Setting the volume per atom of CoNi3Si8 (Cmmm) by strain along [010] under uniaxial stress

This memo tracks a search on CoNi3Si8 (Cmmm). The strain along [010] under uniaxial stress is varied until the volume per atom is 12.88 Å³ within 0.01 Å³. All runs use PET-MAD-S 1.6 in UPET. Runs are possible at 0, +1.5, +3 and +4.5 % only.

First run, at 0 %: 12.73 Å³.

The last result was too low. The next step follows because stretching a crystal usually gives it more volume. It is +3 %, which gives 12.89 Å³.

This is within the tolerance. The search ends after two runs.